Using PBEsol in the unnamed plane-wave code, we search for the pressure at which the density of MnFe2Co4Ni5 (Pmmm) equals 9.60 g/cm³, give or take 0.02 g/cm³. Since calculations could be done at 0, 4, 8 and 12 GPa only, the question must be answered among these values.

A first calculation at 0 GPa yields 9.12 g/cm³. 8 GPa is the next choice: the value is too low, and pressure raises the density. It yields 9.45 g/cm³. The linear estimate from the last two runs is about 11.6 GPa. The nearest setting we can use is 12 GPa, giving 9.60 g/cm³. We have thus reached 9.60 g/cm³ within the tolerance, and the search finishes here.